This entry searches 11 crystals of space group C2/m for one with a formation energy of -0.48 eV/atom, within 0.10 eV/atom. Each candidate is calculated in turn with PBEsol in SIESTA.

To guide the choice, the mean atomic mass is known for all candidates:

\begin{tabular}{lr}
\hline
candidate & mean atomic mass (u) \\
\hline
WMo6 & 108.5 \\
Sc5AlN6 & 28.0 \\
Ni3Sb4 & 94.7 \\
HfV3O8 & 38.3 \\
Sc5InN6 & 35.3 \\
SrZrAl8 & 39.5 \\
GeO2 & 34.9 \\
TiTaSi4 & 56.9 \\
LiFePd2O4 & 42.5 \\
SnPb4S5 & 110.8 \\
ZrHf2VO8 & 52.3 \\
\hline
\end{tabular}

The choice here is guided by earlier results for crystals of space group C2/m, where a higher mean atomic mass has mostly come with a higher formation energy.

First up is Ni3Sb4, with a result of -0.07 eV/atom. Since the result is above the target, a crystal with a lower mean atomic mass comes next. TiTaSi4, at 56.9 u, gives -0.53 eV/atom. TiTaSi4 comes in at -0.53 eV/atom, which meets the target.